This study addressed the biaxial strain in the (001) plane required for a strain normal to the plane of -1.0 % in ZrHfNb2O8 (P-4m2), within 0.1 %. The strain normal to the plane was calculated with PBE using VASP 6.6.1. Only the settings -3, -1.5, +1.5 and +3 % were available for the calculations.

A first calculation was performed at +1.5 % and yielded -0.7 %. The result was too high, so the next setting was taken on the side indicated by the relation that a crystal that is stretched in a plane usually gets thinner across it. +3 % was then calculated, giving -1.2 %. The results for +1.5 % and +3 %, adjacent among the available settings, enclosed the target of -1.0 %, but both missed the tolerance. With -1.2 %, +3 % was the closer of the two. A linear estimate between them located the target near +2.4 %.